**Searching crystals of two elements for a target cohesive energy**

Using Hartree-Fock in VASP, we calculate the cohesive energy of candidates from a set of 10 crystals of two elements, one at a time, until one lies within 0.07 eV/atom of 2.38 eV/atom. All structures used here were first relaxed with HSE06.

For every candidate, the mean atomic mass is known beforehand and listed here.

```
candidate         mean atomic mass (u)
SrO (NiAs type)                   51.8
BP (wurtzite)                     20.9
ZnO (wurtzite)                    40.7
InBr (Cmcm)                       97.4
BaO (NiAs type)                   76.7
PbS (rock salt)                  119.6
SiGe (wurtzite)                   50.4
MgTe (wurtzite)                   76.0
Cu3P (ReO3 type)                  55.4
InI (Cmcm)                       120.9
```

For crystals of two elements, earlier results suggest that the mean atomic mass and the cohesive energy move in opposite directions: a higher mean atomic mass mostly means a lower cohesive energy. The choice of candidate follows this rule.

First we calculate Cu3P and get 1.41 eV/atom. We are below the target. The next crystal, BP, has a lower mean atomic mass (20.9 u) and gives 3.38 eV/atom. A linear estimate from the last two results points to a mean atomic mass of roughly 38.4 u. The closest candidate left is ZnO, at 40.7 u, which gives 2.28 eV/atom. The search stops here with no hit. Judging from the results and the selection rule, the mean atomic mass of the wanted crystal should lie between 20.9 u and 40.7 u, and no candidate left on the list has a mean atomic mass in that window. For reference, the nearest value came from ZnO: 2.28 eV/atom.